Among 8 films that contain arsenic, we look for an ionisation energy of 4.28 eV within 0.05 eV. Candidates are run one after another with WC in SIESTA 5.4.2. The structures had been relaxed beforehand with PBEsol. From earlier calculations, the band gap of every candidate is already known:

| candidate | crystal structure | film | band gap (eV) |
|---|---|---|---|
| CaCd2As2(11-20) | P-3m1 | 6.6 Å | 0.306 |
| Al5As3P2(100) | I-4m2 | 5.9 Å | 0.196 |
| InAs(10-10) | wurtzite | 7.5 Å | 0.921 |
| AlGa4AsP4(11-20) | R3m | 7.8 Å | 1.127 |
| AlIn2As3(010) | Imm2 | 18.9 Å | 0.846 |
| Tl3AsSe3(11-20) | R3m | 14.7 Å | 0.865 |
| TiRhAs(110) | – | 8 Å, As at the surface | 0.167 |
| NaSrAs(10-10) | P-62m | 6.7 Å | 0.452 |

Among films that contain arsenic, a larger band gap has mostly gone with a higher ionisation energy in earlier results, and the search uses this as a guide.

The first candidate is AlGa4AsP4(11-20), with an ionisation energy of 5.28 eV. Above target, so we choose a smaller band gap. AlIn2As3(010) (0.846 eV) gives 4.91 eV. A straight line through the last two results puts the target at a band gap of about 0.368 eV. Of the candidates left, CaCd2As2(11-20) comes nearest with 0.306 eV, and it gives 4.30 eV. With this result, the crystal that was looked for is found after three runs.